## Tuning the strain normal to the plane of Mg2NF (I4_1/amd) by biaxial strain in the (110) plane

We search for the biaxial strain in the (110) plane that brings the strain normal to the plane of Mg2NF (I4_1/amd) to 0.42 %, with a tolerance of 0.08 %. Each run uses PET-OMat-S in UPET. The choice of settings is limited to -2, -1, +1 and +2 %.

A first run at +1 % returns -0.38 %. The value so far is too low. Since a crystal that is stretched in a plane usually gets thinner across it, the next run uses -1 %. It gives 0.39 %. This falls within the tolerance. The search is complete after two runs.